We want the biaxial strain in the (001) plane at which the volume per atom of SrHfO3 (I4/mcm) comes to 14.1 Å³, give or take 0.1 Å³. Calculations with PBE in CP2K should tell us. The settings available for runs are 0, +1.5, +3 and +4.5 %, and only those.

Starting point: 0 %, which gives 13.8 Å³. So far the result is too low. We know that stretching a crystal usually gives it more volume, so that points to +3 % as the next setting. It gives 14.4 Å³. A linear estimate from the last two points puts the target near +1.5 %, so we run the closest setting, +1.5 %, and get 14.1 Å³. The search ends here, since this is within the tolerance. Total: three runs.